Out of 16 sheets that contain sulfur, we wanted the one whose band gap is 1.437 eV, give or take 0.050 eV. Each candidate was calculated in turn with revTPSS, using VASP.

The table below lists the mean nearest-neighbour distance for each candidate, as known from earlier calculations.

\begin{tabular}{lr}
\hline
candidate & mean nearest-neighbour distance (Å) \\
\hline
Pb8SeS7 & 2.6967 \\
Pb2SeS & 2.7422 \\
W2MoTe3Se2S & 2.5463 \\
W2MoTeSe2S3 & 2.4607 \\
Ge2Bi2S5 & 2.7204 \\
HfSeS & 2.5757 \\
W2MoSe2S4 & 2.4274 \\
PtSeS & 2.4370 \\
Ga2SeS & 2.4024 \\
In2SeS & 2.5958 \\
ZrSeS & 2.6084 \\
WMoS4 & 2.4022 \\
Cd2SeS & 2.6919 \\
PbS & 2.6817 \\
Pb8Se5S3 & 2.7580 \\
W2MoTe2Se2S2 & 2.4955 \\
\hline
\end{tabular}

Earlier results for sheets that contain sulfur show that those with a larger mean nearest-neighbour distance mostly have a smaller band gap. That gives a sensible way to choose which candidate to try. I started with Pb8SeS7, which gives 1.673 eV. The value is too high. Going to a larger mean nearest-neighbour distance leads to Pb8Se5S3 at 2.7580 Å, which gives 1.472 eV. With 1.472 eV, Pb8Se5S3 is close enough to 1.437 eV. That makes two runs altogether.